**Search among sheets that contain sulfur by energy above the bulk**

Calculations with PBE+D3(BJ) in GPAW 26.7.0 are made, candidate by candidate, to find which of 10 sheets that contain sulfur reaches an energy above the bulk of 0.433 J/m² within 0.010 J/m².

For each candidate, the mean nearest-neighbour distance has been obtained in earlier calculations. The values are as follows.

| candidate | form | mean nearest-neighbour distance (Å) |
|---|---|---|
| Cu2TeS | 3 layers | 2.381 |
| W2MoS6 | 2 layers | 2.405 |
| ZrTi2SnS8 | 2 layers | 2.452 |
| TiMoS4 | single layer | 2.404 |
| GaInS2 | 3 layers | 2.446 |
| ScNbS4 | 2 layers | 2.459 |
| In8Se5S3 | 2 layers | 2.586 |
| ZrS2 | 4 layers | 2.555 |
| SnTeS | 2 layers | 2.736 |
| WMo3S8 | 2 layers | 2.402 |

A trend is known from earlier results for sheets that contain sulfur: a larger mean nearest-neighbour distance mostly goes with a lower energy above the bulk. It is applied here to guide the choice.

The first candidate is W2MoS6, with a calculated energy above the bulk of 0.562 J/m². As the last value lies above the target, ScNbS4, with a larger mean nearest-neighbour distance of 2.459 Å, follows. It yields 0.510 J/m². A linear estimate from the last two results places the target at a mean nearest-neighbour distance near 2.539 Å. The closest remaining candidate is ZrS2, at 2.555 Å, which yields 0.434 J/m². The crystal sought is thereby found, and no further candidates are examined.